# Searching films that contain tin for a chosen band gap

The aim is to find, among 10 films that contain tin, one with a band gap of 1.6 eV, within 0.1 eV. Candidates are calculated one after another with optB88-vdW in CP2K 2026.2. Previous calculations provide the mean nearest-neighbour distance for all candidates:

```
candidate         crystal structure                    film  mean nearest-neighbour distance (Å)
Hf3Sn3S4O8(010)                   –   7 Å, S at the surface                                 2.12
AuSnAs(100)                      C2                  16.7 Å                                 2.60
SnS(010)                       Pnma                   8.0 Å                                 2.58
CuSn(10-10)                       –  7 Å, Sn at the surface                                 2.58
AlCu2Sn(10-10)                    –  7 Å, Al at the surface                                 2.51
SnPbSe2(11-20)                 R-3m                   6.5 Å                                 3.00
ZnSnAs2(110)                  I-42d                   6.2 Å                                 2.55
Hf3Sn3Se4O8(010)                  –  7 Å, Se at the surface                                 2.15
HfSnO4(100)                    Cmmm                   6.8 Å                                 2.02
Cu2AuSn(10-10)                    –  7 Å, Au at the surface                                 2.56
```

Earlier results for films that contain tin show that those with a larger mean nearest-neighbour distance mostly have a smaller band gap. This guides the choice of the next candidate.

The first candidate is Hf3Sn3S4O8(010). Its band gap comes out as 1.2 eV. That is too low, so the next candidate has a smaller mean nearest-neighbour distance: HfSnO4(100), with 2.02 Å. It gives 1.6 eV. This crystal meets the target, which ends the search after two runs.